The task is to find, among 8 crystals of space group P4mm, one with a net spin moment per atom of 0.190 μB ± 0.040 μB. Candidates are calculated one by one with PBE+D3(BJ) in GPAW.

Earlier calculations give the density of states near the Fermi level for each candidate. They are listed below.

\begin{tabular}{lr}
\hline
candidate & DOS within 0.2 eV of the Fermi level (states/eV per atom) \\
\hline
Fe4Te3S & 0.67 \\
Fe4Te3Se & 0.65 \\
Mn4Te3Se & 0.73 \\
Fe4TeS3 & 0.63 \\
Fe2AsI & 0.57 \\
Fe2PBr & 0.63 \\
Cr4Te3Se & 0.75 \\
Fe2AsCl & 0.47 \\
\hline
\end{tabular}

Earlier results for crystals of space group P4mm show that a higher density of states near the Fermi level mostly goes with a smaller net spin moment per atom. This guides the choice among the candidates. The search starts with Fe2AsCl, whose net spin moment per atom is 1.160 μB. The result is above the target, so a crystal with a higher density of states near the Fermi level comes next. This is Fe4Te3S, with 0.67 states/eV per atom. Its result is 0.567 μB. The result lies above the target. Next is Cr4Te3Se, with a higher density of states near the Fermi level of 0.75 states/eV per atom. It gives 0.166 μB. This crystal matches the target. The search ends after three runs.